Thickness of a film with (11-20) faces as a means to set the electron affinity of MgZnO2 (R3m)

The question is at which thickness of a film with (11-20) faces the electron affinity of MgZnO2 (R3m) reaches 3.62 eV, within 0.01 eV. Calculations with PBEsol in GPAW 26.7.0 answer it. Values can be obtained at 4.9, 6.5, 8.1 and 9.7 Å, but not in between.

The search starts at 6.5 Å. This gives 3.57 eV. This lies below the target. To find the direction, a second run is made at 4.9 Å. The result is 3.44 eV.

The last step went the wrong way. The next run is at 9.7 Å, on the other side. It gives 3.69 eV. The runs at 6.5 Å and 9.7 Å lie on either side of the target. The next one is at 8.1 Å, between them. The result is 3.62 eV. With this, the target is reached. Four runs were needed in total.